The density of TiCoSb (half-Heusler) was to be brought to 7.42 g/cm³, within 0.02 g/cm³, by choosing the biaxial strain in the (001) plane. Each run used rVV10 in Quantum ESPRESSO. Runs were possible only at -1.2, 0, +1.2 and +2.4 %.

A first calculation at 0 % returned 7.29 g/cm³.

The value so far was too low. Since stretching a crystal usually lowers its density, the next run used -1.2 %, which gave 7.41 g/cm³.

As this lay within the tolerance, the search stopped here, having used two runs.